This search asks at which strain along [001] under uniaxial stress the volume per atom of Ba2CaReS6 (I4/m) reaches 23.72 Å³, within 0.01 Å³. PBEsol calculations in GPAW answer it. For this question, the data set offers runs at -3, -2, -1 and 0 % and nowhere else.

At 0 %, the first calculation yields 23.90 Å³. The value so far is too high. Since stretching a crystal usually gives it more volume, the search moves to -1 %, which gives 23.83 Å³. Drawing a straight line through the last two results, we expect the target at about -2.6 %. The run at -3 %, the nearest option, yields 23.69 Å³. With the target between the values at -3 % and -1 %, we try -2 % next. It gives 23.76 Å³. No setting meets the target. The results at -3 % and -2 %, two neighbouring settings, bracket 23.72 Å³, but neither lies within the tolerance. The closest is -3 %, with 23.69 Å³, and a straight line between the two results reaches the target at about -2.6 %.